This section reports on a search for the biaxial strain in the (0001) plane at which Ga8Se5S3 (P3m1) attains a band gap of 1.16 eV, with a tolerance of 0.03 eV. All runs use rev-vdW-DF2 in Quantum ESPRESSO. Calculations can be carried out only at the following settings: -1, 0, +1 and +2 %.

The initial run was made at 0 % and produced 0.92 eV.

This value is too low, and a single run does not show in which direction to proceed. A second run was therefore made at -1 %, giving 1.15 eV. The run at -1 %, with 1.15 eV, satisfies the target of 1.16 eV. In total, two runs were made.